## Finding the right strain along the line at right angles to a shortest lattice vector under uniaxial stress for a target electron affinity in MoTe2 (single layer)

For MoTe2 (single layer), I searched for the strain along the line at right angles to a shortest lattice vector under uniaxial stress that sets its electron affinity to 3.904 eV, within 0.010 eV, using PBEsol in Quantum ESPRESSO 7.5. The structures themselves come from an earlier relaxation with LDA. I could only run the calculations at 0, +1.5, +3 and +4.5 %, so the answer has to come from those settings.

My first run, at 0 %, gives 3.666 eV. Because I had started at an extreme setting and fallen short, there was only one direction left to go. I moved to +1.5 % and obtained 3.737 eV. Fitting a straight line to the last two runs points to about +5.0 %. The nearest setting, +4.5 %, gives 3.909 eV. That is close enough to the target of 3.904 eV, so the search ends after three runs.